For VPtSe4 (C2/m), which biaxial strain in the (100) plane gives a density of 7.70 g/cm³, within 0.01 g/cm³? Each run is a PBE+D3(BJ) calculation in VASP 6.6.1. The calculations can be done at -1.2, 0, +1.2 and +2.4 % and at no other setting.

The first run is at -1.2 %. It gives 7.86 g/cm³. Because stretching a crystal usually lowers its density and the current value is too high, the next setting to try is +1.2 %. This yields 7.70 g/cm³. The tolerance is met. The search stops here.